**Which of the crystals of space group P4/mmm has the density we want**

Here the search runs over 9 crystals of space group P4/mmm: the aim is a density of 6.13 g/cm³, within 0.10 g/cm³, and each candidate is calculated on its own with CHGNet 0.3.0 in the chgnet package.

The candidates and their known values of mean atomic mass are these:

```
candidate,mean atomic mass (u)
LuPb2SbO6,80.71
MgCdF4,35.45
SrCaSn2O6,46.11
AlCoBi2O6,59.99
MnFeBi2O6,62.47
SrTi2SnO6,39.81
La2AlNiO6,45.95
Ba2VNiO6,48.03
MnFe2Ni,56.33
```

Previous results for crystals of space group P4/mmm suggest a useful rule: where the mean atomic mass is higher, the density is mostly higher too. The search makes use of this.

The search opens with SrCaSn2O6, and the result is 5.59 g/cm³.

To bring the value up, the next choice has a higher mean atomic mass: MnFe2Ni, at 56.33 u, giving 8.83 g/cm³.

Joining the last two results with a straight line gives a mean atomic mass of about 47.81 u for the target, and among the remaining crystals Ba2VNiO6 (48.03 u) lies nearest. Its result is 6.12 g/cm³.

That settles it: this is the crystal that meets the target of 6.13 g/cm³.